## Adjusting strain along [001] under uniaxial stress to set the band gap of HfO2 (P4_2/nmc)

The question was at which strain along [001] under uniaxial stress the band gap of HfO2 (P4_2/nmc) reached 4.719 eV, within 0.006 eV. It was answered with PBEsol calculations in Quantum ESPRESSO 7.5. Runs were available for -1.5, 0, +1.5 and +3 %, and only for these.

The search began at 0 %, which gave 4.697 eV. Since the result was too low and a single run gave no direction, a second run followed at +1.5 %. The result was 4.707 eV. Taking a straight line through the previous two runs, the target lay at about +3.3 %. +3 % was the nearest setting available and gave 4.722 eV. With this the target of 4.719 eV was met within the tolerance, and the search stopped.